Screening crystals that contain tungsten for a target band gap

Which of 12 crystals that contain tungsten has a band gap of 1.31 eV, within 0.01 eV? The band gap is calculated for one candidate at a time with HSE06@PBE in GPAW. All calculations start from geometries previously relaxed with r2SCAN+D3(BJ).

Known values of mean atomic mass for the candidates are listed in the following table.

| candidate | structure | mean atomic mass (u) |
|---|---|---|
| W2TeSe3 | C2/m | 122.03 |
| WSe3 | P4/mbm | 105.19 |
| W3MoSeS7 | Pm | 79.24 |
| W4TeSe6S | Cm | 114.07 |
| WSe3 | P4/ncc | 105.19 |
| WSeS | P-3m1 | 98.29 |
| WMo3Se2S6 | Pmm2 | 68.50 |
| W4Se7S | R3m | 110.02 |
| WMo3S8 | Cm | 60.68 |
| W3MoTe2Se5S | Pm | 110.80 |
| WSeS | P6_3mc | 98.29 |
| WMoSe4 | Pmma | 99.28 |

Previous calculations on crystals that contain tungsten show that a smaller band gap is mostly found together with a higher mean atomic mass. The next candidate is chosen with this in mind.

The search starts with WMo3S8, and the result is 1.41 eV.

Since the value exceeds the target, the next candidate has a higher mean atomic mass. This is WMo3Se2S6 (68.50 u), which yields 1.35 eV.

A straight line through the last two results puts the target at a mean atomic mass of about 73.71 u. Of the remaining candidates, W3MoSeS7 comes closest (79.24 u), and it gives 1.41 eV.

The result for W3MoSeS7 moved away from the target, contrary to the rule of thumb, so mean atomic mass is not all that matters. The search continues. Since the value exceeds the target, the next candidate has a higher mean atomic mass. This is WSeS (P6_3mc) (98.29 u), which yields 1.37 eV.

The result is too high, so a crystal with a higher mean atomic mass is taken next: WSe3 (P4/mbm), with a mean atomic mass of 105.19 u. It gives 1.11 eV.

From the last two results, a straight line indicates a mean atomic mass of roughly 99.88 u. WMoSe4, whose mean atomic mass of 99.28 u is nearest among those left, gives 1.31 eV.

With this result inside the tolerance, the crystal is identified and the search stops.